In this part we want to find the pressure at which the band gap of CdPbS2 (R3m) reaches 1.147 eV, within 0.020 eV. To answer this we ran calculations with PBE in VASP. The runs were limited to 0, 2, 4 and 6 GPa, so no other settings were available to us.

The first run, at 2 GPa, gives 1.079 eV. That falls short of the target. To find out which direction helps, we made a second run at 6 GPa and got 0.820 eV. This moved away from the target, so the next run is on the other side, at 0 GPa: 1.186 eV. We could not find a setting that hits 1.147 eV within the tolerance. It sits between the results of the neighbouring settings 0 GPa and 2 GPa. Of these, 0 GPa comes closest with 1.186 eV. Drawing a straight line between them suggests the target would be reached at about 0.7 GPa.